Using VASP 6.6.1 with LAK, I searched for the share of Se replaced by Te at which the band gap of WMoSe4 (single layer) comes to 1.72 eV, within 0.02 eV. Structures: relaxed earlier with PBEsol, then used as they were. The runs are limited to the following settings: 0, 25, 50, 75 and 100 %.

The first calculation, at 25 %, gives 1.51 eV.

Below target. To see which way to go, the next run is at 50 %, with 1.45 eV.

Moving away from the target means turning back. At 0 % the result is 1.72 eV.

Good enough. The search ends here, after three runs in total.